This section searches for the biaxial strain in the (0001) plane that brings the mean nearest-neighbour distance of Zr2Hf2C3N (R-3m) to 2.2868 Å, within 0.0020 Å. All runs use PBE in SIESTA. We can only run the calculations at -3.6, -2.4, -1.2 and 0 %.

The first run, at 0 %, gives 2.3002 Å. The current value is too high, and stretching a crystal usually moves its atoms apart. The next setting is therefore -2.4 %. It returns 2.2743 Å. A straight line through the last two runs reaches the target at about -1.2 %. The nearest available setting is -1.2 %, which gives 2.2869 Å. The result falls within the tolerance, so no further run is needed.

To keep track of the steps, the table below sets out every run in the order in which it happens.

| strain (%) | mean nearest-neighbour distance (Å) |
|---|---|
| 0 | 2.3002 |
| -2.4 | 2.2743 |
| -1.2 | 2.2869 |